Here the search runs over crystals, not settings: 10 films that contain selenium, each calculated in turn with optB88-vdW in CP2K 2026.2, until one has an ionisation energy of 4.473 eV within 0.070 eV. All structures had first been relaxed with a separate method, PBEsol.

From earlier calculations we already know the band gap for each candidate:

| candidate | crystal structure | film | band gap (eV) |
|---|---|---|---|
| Zn5SeS4(11-20) | R3m | 7.7 Å | 2.4 |
| Hf3Se2O4(100) | – | 8 Å, Se at the surface | 0.9 |
| K4SeC4S3N4(010) | – | 13 Å, Se at the surface | 4.0 |
| TaAlSeO3(001) | – | 10 Å, Se at the surface | 1.2 |
| ZnCd4Se3S2(100) | Imm2 | 4.2 Å | 2.2 |
| TlBiTeSe(11-20) | R3m | 6.6 Å | 0.2 |
| Zn5TeSe2S2(100) | Imm2 | 8.0 Å | 1.5 |
| Ga2Se3(010) | Cc | 5.8 Å | 1.4 |
| Cd3Se2S(10-10) | P-3m1 | 6.8 Å | 0.4 |
| PdSeS(010) | Pca2_1 | 5.7 Å | 0.9 |

For films that contain selenium, earlier results suggest that the ionisation energy is mostly higher when the band gap is larger. We let this guide the search.

1. The calculation for Hf3Se2O4(100), the first candidate, gives 5.791 eV.
2. The result is above the target, so we move to a smaller band gap. The crystal TlBiTeSe(11-20), at 0.2 eV, gives 4.520 eV.

This is the crystal we were looking for.